Screening crystals of three elements for a target shear modulus

Question: which of 9 crystals of three elements has a shear modulus of 87 GPa, within 3 GPa? The shear modulus is calculated for one candidate at a time with MACE-MPA-0 in MACE 0.3.16. Mean nearest-neighbour distance of each candidate, from earlier calculations:

| candidate | structure | mean nearest-neighbour distance (Å) |
|---|---|---|
| MoSiC2 | R3m | 1.9277 |
| K3PtO2 | P4_2/mnm | 2.3298 |
| BaGa2O4 | Cc | 1.9834 |
| MnCrTe2 | R3m | 2.7395 |
| HfMoC | P3m1 | 2.1768 |
| ZnSiN2 | P3m1 | 1.7951 |
| In8AuPd | C222 | 2.8224 |
| AuPd2Sn | P4/mmm | 2.8488 |
| MnCo5Pd2 | I4/mmm | 2.6006 |

For crystals of three elements, mean nearest-neighbour distance and shear modulus have mostly moved in opposite directions in earlier results: a larger mean nearest-neighbour distance, a lower shear modulus. Candidates are picked accordingly. First candidate: HfMoC, with a shear modulus of 55 GPa. Being below the target, this result points to a crystal with a smaller mean nearest-neighbour distance. ZnSiN2, whose mean nearest-neighbour distance is 1.7951 Å, gives 87 GPa. That matches the target within tolerance. The search ends with this crystal.